The question was which of these 14 crystals of four elements reaches a maximum zone-centre phonon frequency without LO shift of 682 cm⁻¹, give or take 20 cm⁻¹. I worked through them one by one with MACE-MPA-0+D3(BJ) in MACE. The table below lists the bulk modulus of each candidate, which I took from earlier calculations.

```
candidate           bulk modulus (GPa)
Mg2CdSeS2 (Cmc2_1)               52.83
Li3AlGa2O6 (C2/m)               156.26
LiCuAg6O4 (C2)                   91.22
Mg3Zn2CdS6 (P3m1)                64.68
HfSnSe2S2 (P2/m)                 35.97
Y2ZrZnO6 (P2_1/c)               164.04
Zr4BiSb3O14 (R-3m)              168.00
ScAl2InS6 (Cm)                   61.20
BiSbTe2Se (C2/m)                 33.70
Ba2TiPbO6 (Amm2)                 95.73
Ce2AlGaO6 (R-3)                 178.32
SrZr2PbO6 (Pmm2)                137.53
Zn2Be3Cd2Se7 (R3m)               64.59
Al2Ga4Sb3P3 (Pmm2)               70.81
```

I chose with one rule in mind: for crystals of four elements, earlier results show the bulk modulus and the maximum zone-centre phonon frequency without LO shift mostly rise together, so a higher bulk modulus points to a higher maximum zone-centre phonon frequency without LO shift.

I started with BiSbTe2Se, whose maximum zone-centre phonon frequency without LO shift came out at 174 cm⁻¹. Too low. Next I took Ce2AlGaO6, whose bulk modulus is higher (178.32 GPa), and got 738 cm⁻¹. Following a straight line through the last two results, the target lies at a bulk modulus of about 163.96 GPa. The nearest crystal left is Y2ZrZnO6 (164.04 GPa), and its result was 686 cm⁻¹. So this is the crystal I was looking for, and I stopped after three runs.